### Search over pressure for a target mean nearest-neighbour distance of Si5Ge2Sn2C (Imm2)

The question is which pressure brings the mean nearest-neighbour distance of Si5Ge2Sn2C (Imm2) to 2.308 Å within 0.003 Å. It is answered by runs with PET-MAD-S 1.6 in UPET 0.3.1. Results can be obtained at 0, 1.5, 3 and 6 GPa only.

At 6 GPa, the first calculation gives 2.273 Å. So far the value is too low. It is known that pressure usually brings the atoms closer together. This points to 1.5 GPa as the next setting. The result is 2.309 Å. This meets the target of 2.308 Å. The search took two runs. The runs, interpolated, place exactly 2.308 Å near 1.63 GPa.